Target for this series: a band gap of 1.71 eV for CsO (Immm), within 0.01 eV, by adjusting the biaxial strain in the (001) plane. Calculations are done with WC in GPAW 26.7.0. Prior to these calculations, all structures had been relaxed using r2SCAN. Calculations could be carried out only at the following settings: -1.2, 0, +1.2 and +2.4 %.

The initial run at 0 % returned 1.75 eV. The value exceeds the target, and one run alone does not indicate the direction. A second run at +2.4 % gave 1.68 eV.

The last two results, joined by a straight line, indicate roughly +1.4 %. At +1.2 %, the closest setting, the result was 1.72 eV. This result falls within the accepted tolerance around the target of 1.71 eV. No further setting was tested.